Target: a density of 10.7 g/cm³, within 0.3 g/cm³, among 13 crystals that contain platinum. Each candidate is calculated with r2SCAN in the unnamed plane-wave code, one after the other.

The mean atomic mass of each candidate is already known and is listed below.

| candidate | structure | mean atomic mass (u) |
|---|---|---|
| CoPtF6 | R-3 | 46.00 |
| AlCu2Pt | P-3m1 | 87.29 |
| Hf2NiPtGe2 | P-4m2 | 126.00 |
| Ti2Pt3Ir3B2 | P4mm | 127.93 |
| Pt2SnBi | P-6m2 | 179.46 |
| Co6PtRh4Ir | P1 | 96.04 |
| Sr2TiPtO6 | I4/m | 51.42 |
| Co7PtSiGe7 | Cm | 71.51 |
| PtBi2 | P31m | 204.35 |
| Pd3Pt3SiGe2 | Pm | 119.76 |
| PtRu11 | Pmm2 | 108.90 |
| InPt7 | Fm-3m | 185.05 |
| Al2PtRh | P4/mmm | 87.99 |

In crystals that contain platinum, the density is mostly higher when the mean atomic mass is higher, as earlier results show. The search uses this trend to pick candidates.

For Pt2SnBi, the first candidate, the result is 13.8 g/cm³.

With the value too high, Ti2Pt3Ir3B2 follows, with a lower mean atomic mass of 127.93 u. It yields 14.7 g/cm³.

Contrary to the rule of thumb, Ti2Pt3Ir3B2 lies further from the target, which shows that mean atomic mass alone does not decide. The search goes on. Since the value is above the target, a crystal with a lower mean atomic mass is chosen next. This is Co7PtSiGe7, at 71.51 u, and it gives 9.0 g/cm³.

Linear estimate from the last two results: a mean atomic mass of about 88.34 u. Nearest candidate left: Al2PtRh, with 87.99 u, giving 10.6 g/cm³.

With this value inside the tolerance, the crystal is the one sought, and the workflow finishes after four runs.